### Which of the crystals of space group Imma has the wanted formation energy

We're looking among 15 crystals of space group Imma for one with a formation energy of -0.90 eV/atom, give or take 0.09 eV/atom. Each candidate is calculated with r2SCAN in the unnamed plane-wave code, one after the other.

Here's the mean atomic mass of each candidate, known before we start.

```
candidate  mean atomic mass (u)
HfSnTe4                     135
LuScZr2O7                    47
WSnS4                        72
Co2RuO4                      40
LiWSbO6                      45
KHg2                        147
TiMoN                        53
HfSnS4                       71
BaIn2                       122
PtSnTe4                     137
WMo                         140
BaHfSn2O7                    60
HfSnSe4                     102
LiMoBiO6                     45
HfWS4                        82
```

We can lean on what is known for crystals of space group Imma. There, those with a higher mean atomic mass have mostly shown a higher formation energy, and this guides the choice.

First we calculate HfSnTe4. The result is -0.53 eV/atom.

Too high. We go to a lower mean atomic mass and take BaIn2, whose mean atomic mass is 122 u. That gives -0.65 eV/atom.

A straight line through the last two results puts the target at a mean atomic mass of about 95 u. Of the crystals left, HfSnSe4 comes nearest with 102 u, and it gives -0.93 eV/atom.

That is within the tolerance, so this crystal is the one we were looking for, found after three runs.